We want to find the pressure at which AgCl (rock salt) has a mean nearest-neighbour distance of 2.7412 Å, within 0.0020 Å. To find it, we use calculations with r2SCAN, carried out in VASP. Calculations are available only at the following settings: 0, 0.5, 1, 1.5 and 2 GPa.

A first run at 0 GPa yields 2.7705 Å.

The value so far is too high. Since pressure usually brings the atoms closer together, the next setting should lie on the side this indicates, so we try 1 GPa. It gives 2.7537 Å.

The last step went the right way but not far enough, so the next run is at 1.5 GPa, further on. It gives 2.7457 Å.

A linear estimate from the last two runs puts the target at about 1.78 GPa. The nearest setting we can use is 2 GPa, and it gives 2.7381 Å.

The target of 2.7412 Å lies between the results for 1.5 GPa and 2 GPa, which are neighbouring settings, but neither result is within the tolerance. The closer of the two is 2 GPa, at 2.7381 Å. A straight line between the two results reaches the target at about 1.80 GPa.